## HfSiGe4N8 (R3m): minimum direct gap controlled by biaxial strain in the (10-10) plane

The minimum direct gap of HfSiGe4N8 (R3m) is to be brought to 2.075 eV, within 0.020 eV, by varying the biaxial strain in the (10-10) plane. Each run is an r2SCAN calculation in GPAW 26.7.0. The accessible settings are limited to -1.6, -0.8, 0, +0.8 and +1.6 %.

Starting at 0 %, the result is 2.379 eV. This is too high, and one run does not show which way to go. A second run at +0.8 % gives 2.241 eV. By a straight line through the last two points, the target lies at about +1.76 %. +1.6 % is nearest and gives 2.081 eV. This lies within the tolerance of the target, so no further run is needed. Total: three runs.

The table lists every run, in order of execution.

```
strain (%)  minimum direct gap (eV)
0                             2.379
0.8                           2.241
1.6                           2.081
```